The question to be answered is which of 9 crystals that contain selenium has a minimum direct gap of 2.0 eV, within 0.1 eV. The minimum direct gap is calculated for one candidate at a time with PBE+D3 in CP2K.

Earlier calculations give the formation energy of the candidates, which is tabulated below.

| candidate | structure | formation energy (eV/atom) |
|---|---|---|
| BaSe | rock salt | −2.10 |
| BaAg2Se2 | I4/mmm | −0.90 |
| Zn2HgTe2Se | I-4m2 | −0.45 |
| Mg4Te3Se | P-4m2 | −0.91 |
| Bi6Te4Se3S2 | Cm | −0.30 |
| BiSbSe3 | Cm | −0.27 |
| As2Se3 | R-3m | −0.14 |
| GaInSe2 | P6_3mc | −0.57 |
| SrLi4Se2I2 | P4/mmm | −1.46 |

The selection is guided by earlier results for crystals that contain selenium, in which a higher formation energy mostly accompanies a smaller minimum direct gap.

A first calculation is made for GaInSe2, giving 0.2 eV.

A value below the target calls for a crystal with a lower formation energy. The choice falls on SrLi4Se2I2 (−1.46 eV/atom), which yields 2.2 eV.

The value lies above the target. A candidate with a higher formation energy is therefore needed, and Mg4Te3Se, with −0.91 eV/atom, is calculated, giving 2.1 eV.

The crystal sought has thus been found, after three runs.